At which biaxial strain in the (010) plane does Ga2B3N5 (Cm) reach a minimum direct gap of 3.52 eV, within 0.02 eV? This is answered with PBEsol calculations in VASP 6.6.1. Only the settings -1.5, -0.75, 0, +0.75 and +1.5 % are available for calculation.

A first calculation at 0 % gives 3.61 eV. The result is above the target. A second run at +1.5 % is needed to find the direction. It gives 3.33 eV. A linear estimate gives about +0.48 %. The nearest setting that can be used is +0.75 %. It gives 3.52 eV. This is within the tolerance. The search is complete.